**Biaxial strain in the (001) plane needed for a chosen minimum direct gap in Sc5In2N7 (C2/m)**

At which biaxial strain in the (001) plane does the minimum direct gap of Sc5In2N7 (C2/m) reach 0.87 eV, within 0.01 eV? We answer this with PW91 calculations in SIESTA. The relaxed structures come from r2SCAN. We can only run the calculations at -2.25, -1.5, -0.75 and 0 %.

Starting at 0 % yields 0.90 eV. The first run used an end setting and gave a value that was too high. Only settings on one side remain. The next is -1.5 %, which gives 0.84 eV. From the last two runs, a straight line hits the target at roughly -0.75 %. At -0.75 %, the closest setting, the result is 0.87 eV. That matches 0.87 eV within the tolerance, and the search is done.